**Reaching a target density in Si3GeO8 (Cmmm) by adjusting the biaxial strain in the (001) plane**

At what biaxial strain in the (001) plane does the density of Si3GeO8 (Cmmm) come to 4.741 g/cm³, within 0.005 g/cm³? Calculations with PBEsol in SIESTA answer this. The available settings are limited to -0.5, 0, +0.5 and +1 %.

Our first try is at -0.5 %, which gives 4.771 g/cm³. Our current value is too high, and stretching a crystal usually lowers its density. The search therefore moves to +0.5 %, which gives 4.702 g/cm³.

From a straight line through the previous two runs, the estimate is about -0.07 %. The next run is at 0 %, as near to it as we can get, giving 4.738 g/cm³. That is within the tolerance, so the search ends here.

Here is a summary of all the runs above, kept in the order in which they were carried out.

```
strain (%)  density (g/cm³)
-0.5                  4.771
0.5                   4.702
0                     4.738
```